At which biaxial strain in the (0001) plane does the longitudinal speed of sound of Al4C3 (R-3m) come to 10.41 km/s, within 0.01 km/s? This question is addressed by PBEsol calculations performed with Quantum ESPRESSO 7.5. No settings other than -0.5, 0, +0.5 and +1 % were included in the calculations.

A first run is performed at 0 % and gives 10.33 km/s. The value so far is below the target. To establish the direction of change, a second run is made at -0.5 %, returning 10.41 km/s. As this matches 10.41 km/s within the tolerance, the procedure is complete after two runs.